The task is to find, among 11 crystals of space group P4/mmm that contain oxygen, a crystal whose effective electron mass is 0.60 mₑ to within 0.01 mₑ. Each candidate is calculated in turn with PBEsol, using VASP. The crystal structures used here had been relaxed beforehand with PBE. Earlier calculations already give the band gap for each candidate, as listed in the following table.

```
candidate    band gap (eV)
La2ScAlO6            2.825
SrCaSn2O6            1.154
BaSrTi2O6            1.697
LaLuAl2O6            3.133
CsCa2Nb3O10          1.545
ZrSn2PbO6            1.330
SrSn2PbO6            0.948
Ba2SrHf3O9           3.481
ZrSnPb2O6            2.180
Ca2ZrHfO6            3.352
LaYAl2O6             3.029
```

Earlier results for crystals of space group P4/mmm that contain oxygen show that those with a larger band gap mostly have a larger effective electron mass, and we use this to guide the choice of candidates.

We begin the search with CsCa2Nb3O10, obtaining an effective electron mass of 0.44 mₑ.

That falls short of the target, so we move to La2ScAlO6, which has a larger band gap of 2.825 eV. The calculation gives 0.59 mₑ.

That makes this crystal the one sought, and no further candidates need to be checked.